Which strain along [001] under uniaxial stress gives B2PN (P-4m2) the wanted density

At which strain along [001] under uniaxial stress does the density of B2PN (P-4m2) reach 3.11 g/cm³, within 0.01 g/cm³? We answer this with r2SCAN calculations in GPAW. Settings available for runs: 0, +1.5, +3 and +4.5 %. Intermediate values are not covered.

At 0 %, the calculation gives 3.17 g/cm³.

The current result is too high, and stretching a crystal usually lowers its density. The search therefore moves to +1.5 % and obtains 3.14 g/cm³.

A straight line through the two latest runs hits the target near +3.0 %, so the next run is at +3 %. It gives 3.11 g/cm³.

With this result inside the tolerance, the search is complete.